Calculations with HSE06+D3 in VASP were run for H4CSN2 (Pnma) to find the pressure giving a minimum direct gap of 4.197 eV, within 0.030 eV. Only the settings 0, 2, 4, 6 and 8 GPa were accessible to the calculations.

We started at 0 GPa, which gave 4.669 eV.

The opening run sat at one end of the range of settings, and its result was too high. That left settings on one side only, and the run at 4 GPa that followed gave 4.298 eV.

A linear estimate from the last two runs put the target at about 5.1 GPa, so we ran at 6 GPa, the closest setting available. It gave 4.213 eV.

With this result inside the tolerance, the search was complete after three runs.